This entry seeks a crystal with a density of 6.72 g/cm³, within 0.20 g/cm³, among 11 crystals of two elements. Each candidate is calculated in turn with PBE, using GPAW 26.7.0. The following table gives the known mean atomic mass of every candidate.

| candidate | structure | mean atomic mass (u) |
|---|---|---|
| PtF4 | Fdd2 | 54 |
| Ag3Au | Cu3Au type | 130 |
| Cr3Ge | Pm-3n | 57 |
| InSe | I4/mcm | 97 |
| Si7Ge | I-42m | 34 |
| TiSi | Pnma | 38 |
| PdSi | NiAs type | 67 |
| V3Ga | Pm-3n | 56 |
| HfGe | rock salt | 126 |
| Ta3Al5 | P4/mmm | 85 |
| VO2 | fluorite | 28 |

In earlier results for crystals of two elements, those with a higher mean atomic mass have mostly shown a higher density. The search makes use of this. Starting with VO2, one obtains 5.10 g/cm³. The value lies below the target, so V3Ga, whose mean atomic mass of 56 u is higher, is calculated next, giving 6.69 g/cm³. The result falls within the tolerance of the target, so this is the crystal being sought.